# Searching among films that contain fluorine for a wanted ionisation energy

The task is to pick, from 10 films that contain fluorine, the one whose ionisation energy is 7.8 eV within 0.1 eV. We work through the candidates one by one, using PBEsol in SIESTA.

Before we start, it helps to look at the mean nearest-neighbour distance of each candidate, which is known from earlier calculations.

```
candidate        crystal structure                   film  mean nearest-neighbour distance (Å)
BaSrI2F2(11-20)               R-3m                  6.4 Å                               2.8316
SrF2(311)                 fluorite                 10.6 Å                               2.3657
CsNaF2(11-20)                 R-3m                  7.6 Å                               2.3603
Na2ClF(110)                 P4/mmm                 13.3 Å                               2.4796
CdF2(110)                 fluorite                  3.9 Å                               2.2349
BaSrF4(11-20)                 R-3m                  4.3 Å                               2.4156
PbF2(001)                 P4_12_12                 10.0 Å                               2.3670
MgZnF4(100)                P-42_1m                  9.5 Å                               1.9803
Cs2PtBr4F2(110)                  –  8 Å, F at the surface                               2.4685
NaF(001)                 rock salt                 13.9 Å                               2.3190
```

When we look at earlier results for films that contain fluorine, a larger mean nearest-neighbour distance tends to go with a lower ionisation energy. That gives us a sensible way to choose.

1. Starting with Cs2PtBr4F2(110), we get an ionisation energy of 5.6 eV.
2. Since the value falls short, we look for a smaller mean nearest-neighbour distance. CdF2(110) has 2.2349 Å, and its result is 7.8 eV.

We are now close enough to the target of 7.8 eV, and this crystal is the one we wanted.